The question is at which pressure the lattice parameter c of KNaAl2Ge2 (P4mm) reaches 7.35 Å, within 0.03 Å. I answered it with optB86b-vdW calculations in VASP. The runs are limited to 0, 2, 4, 6 and 8 GPa.

The first run, at 2 GPa, gives 7.64 Å. Right now the value is too high. Since pressure usually shortens the lattice parameters, I moved to 4 GPa. The value there is 7.48 Å. Drawing a straight line through the last two points puts the target near 5.6 GPa. The nearest setting I can use is 6 GPa. It gives 7.37 Å. That is within the tolerance, so the search stops here.